The question is at which biaxial strain in the (010) plane the density of Ti3Nb2Cr3N8 (Pm) reaches 6.38 g/cm³, within 0.01 g/cm³. Calculations with PBEsol in the unnamed code answer it. Runs are available only at 0, +1.2, +2.4 and +3.6 %.

Starting at 0 %, the value is 6.68 g/cm³. So far the value is too high. It is known that stretching a crystal usually lowers its density. The search therefore moves to +2.4 %, which gives 6.48 g/cm³. A straight line through the last two runs reaches the target at about +3.6 %. The nearest setting available is +3.6 %. It gives 6.38 g/cm³. That is within the tolerance, so no further run is needed.